**Search for a target density among crystals of space group P6_3/mmc**

Which of 9 crystals of space group P6_3/mmc comes to a density of 2.4 g/cm³, within 0.2 g/cm³, was determined through successive r2SCAN calculations in VASP 6.6.1, one candidate per run. Each candidate's mean atomic mass, which is known in advance, appears in the following table.

| candidate | mean atomic mass (u) |
|---|---|
| SrTl2 | 165.46 |
| BeS | 20.54 |
| Sr | 87.62 |
| Cd | 112.41 |
| CuI | 95.22 |
| Co3Si | 51.22 |
| NiO2 | 30.23 |
| Ta3Se | 155.46 |
| CsScCl3 | 56.84 |

In earlier results for crystals of space group P6_3/mmc, the mean atomic mass and the density mostly rise together, and this relation guided which candidate came next.

Starting with SrTl2, the calculation gives a density of 8.7 g/cm³.

This is too high, so a crystal with a lower mean atomic mass is taken next: Sr, with a mean atomic mass of 87.62 u. It gives 2.5 g/cm³.

Its result meets the target of 2.4 g/cm³ within the tolerance, which identifies it as the crystal sought.